Setting the volume per atom of PbClF (P4/nmm) by varying the biaxial strain in the (100) plane

The question is this. At which biaxial strain in the (100) plane does the volume per atom of PbClF (P4/nmm) reach 19.48 Å³, within 0.03 Å³? Calculations with PBEsol in the unnamed plane-wave code will answer it. The choice of setting is limited. A run can be made at -3, -2, -1 and 0 % only.

The search starts at 0 %, which gives 19.84 Å³.
So far the result is too high. It is known that stretching a crystal usually gives it more volume. The search therefore moves to −1 %. The value there is 19.65 Å³.
Drawing a straight line through the last two points, we expect the target near −1.9 %. The run at −2 %, the nearest setting, gives 19.47 Å³.
The result is close enough to 19.48 Å³. The search is complete after three runs.